## Tuning the Drude plasma energy of LaSb (rock salt) by biaxial strain in the (001) plane

We search for the biaxial strain in the (001) plane that brings the Drude plasma energy of LaSb (rock salt) to 1.75 eV, with a tolerance of 0.01 eV. Each run uses PBE+D3 in VASP 6.6.1. Structure relaxation was done separately, with PBEsol, before these runs. The choice of settings is limited to -3, -2, -1 and 0 %.

Starting at 0 % gives 1.60 eV.

The first result, taken at an end of the range, was too low. This leaves only one direction open. Running with -1 % gives 1.66 eV.

Still on the same side of the target, we go on to -2 %. This gives 1.74 eV.

The value is close enough to the target, so the search ends after three runs.

The table gives each of these runs in the order in which they were carried out.

| strain (%) | Drude plasma energy (eV) |
|---|---|
| 0 | 1.60 |
| -1 | 1.66 |
| -2 | 1.74 |